Adjusting biaxial strain in the (001) plane to reach a target mean nearest-neighbour distance for Ta3NiSi4 (Pm)

Using PET-OMAD-S in UPET 0.3.1, I search for the biaxial strain in the (001) plane that gives Ta3NiSi4 (Pm) a mean nearest-neighbour distance of 2.3489 Å, with a tolerance of 0.0030 Å. Only the following settings can be used for a run: -4.5, -3, -1.5 and 0 %.

I start at 0 %, which gives 2.4142 Å.

The value so far is too high. Since stretching a crystal usually moves its atoms apart, I moved to -3 %, which gave 2.3684 Å.

A linear estimate from the last two runs puts the target near -4.3 %, so I run at -4.5 %, the closest setting available. It gives 2.3476 Å.

With that, the target is met and no further runs are needed.